**Screening crystals of space group Pm-3m by mean nearest-neighbour distance**

This entry searches 11 crystals of space group Pm-3m for one with a mean nearest-neighbour distance of 3.00 Å, allowing 0.03 Å. I calculate candidates in turn with PBEsol+D3(BJ), using GPAW 26.7.0.

Each candidate's mean atomic mass is already available and appears in the table below.

```
candidate,mean atomic mass (u)
Sr4Te3S,96
Sr4TeS3,72
Ca3AuN,66
S,32
Sn,119
Se,79
Bi,209
Sb,122
Na3ClO,24
Ag3IO,93
Ca3BiN,69
```

For crystals of space group Pm-3m, earlier results suggest that a higher mean atomic mass mostly goes with a larger mean nearest-neighbour distance, and the choice of candidates follows this.

The calculation for Se, the first candidate, gives 2.75 Å. That is too low, so the next candidate should have a higher mean atomic mass: Sn, with 119 u. It gives 2.99 Å. So this is the crystal that fits the target of 3.00 Å. The search ends after two runs.